Determination of the biaxial strain in the (001) plane at which Li2Zn2GaSb (Pm) reaches a specified density

The question addressed here is what biaxial strain in the (001) plane gives Li2Zn2GaSb (Pm) a density of 5.22 g/cm³, within 0.02 g/cm³. It is answered by a sequence of PBE calculations in the unnamed plane-wave code. Calculations are available only at the following settings: -3.6, -2.4, -1.2 and 0 %.

At 0 %, the initial calculation yields 5.00 g/cm³. So far the result is too low. It is known that stretching a crystal usually lowers its density. The search therefore moves to −2.4 %, which yields 5.21 g/cm³. The result is within the tolerance, so no further run is needed. In total, two runs were made.